The task is to find which of 9 crystals that contain copper has a density of states at the Fermi level of 0.351 states/eV per atom, within 0.009 states/eV per atom. The density of states at the Fermi level is calculated for one candidate at a time, with PBEsol in GPAW 26.7.0. Before these calculations, all structures were relaxed with PBE. The candidates and their known mean atomic mass are listed below.

```
candidate    structure  mean atomic mass (u)
GaNi2Cu2Ag3       Pmmm                 79.73
CoCu5Sn2          Pmm2                 76.76
GaCu7             P2/m                 64.32
ZnCuSn2O6           R3                 46.23
NiCu5Sn2          Pmm2                 76.73
AlCu7             P2/m                 58.98
GaCu2Ag3Pd2       Pmmm                 91.66
Cu3Au3Sn2           Pm                127.37
Cu5AgSn2          Pmm2                 82.88
```

The choice of candidates is guided by earlier results. For crystals that contain copper, those with a higher mean atomic mass mostly have a lower density of states at the Fermi level. The first candidate is ZnCuSn2O6. Its density of states at the Fermi level comes out as 0.473 states/eV per atom. The value is above the target. The next candidate should have a higher mean atomic mass. NiCu5Sn2 has 76.73 u, and it gives 0.349 states/eV per atom. This is within the tolerance. This crystal is the one sought.